**Finding the biaxial strain in the (100) plane that gives Ti3TaSi4 (Pmmm) a chosen volume per atom**

The aim here is to find the biaxial strain in the (100) plane at which the volume per atom of Ti3TaSi4 (Pmmm) reaches 14.009 Å³, to within 0.030 Å³. This was done with calculations using LDA in VASP 6.6.1. For this part of the report, the only settings that could be modelled were -2.4, -1.2, 0, +1.2 and +2.4 %.

The first run, at -2.4 %, gives 13.878 Å³.
It is known that stretching a crystal usually gives it more volume. As the result up to this point was too low, this pointed towards 0 %, which gave 14.193 Å³.
A straight line through the last two runs reaches the target at about -1.4 %. The nearest available setting is -1.2 %, which gives 14.028 Å³.
This is within the tolerance, so the search ended here.